At what share of Se replaced by S does the maximum zone-centre vibration frequency of GaCuSe2 (I-42d) reach 363.0 cm⁻¹, to within 4.0 cm⁻¹? We answer this with calculations using r2SCAN in the unnamed plane-wave code. We can carry out runs at 0, 25, 50, 75 and 100 % and at no other settings.

Starting at 0 %, we find 245.1 cm⁻¹. An extreme setting was used first, and it produced a value below what we want. The search can only go one way from there. The next run, with 50 %, gives 339.7 cm⁻¹. Since we are closer but not yet there, the next run goes further, to 100 %. It gives 360.7 cm⁻¹. The search is finished, since this value is close enough to 363.0 cm⁻¹. It took three runs.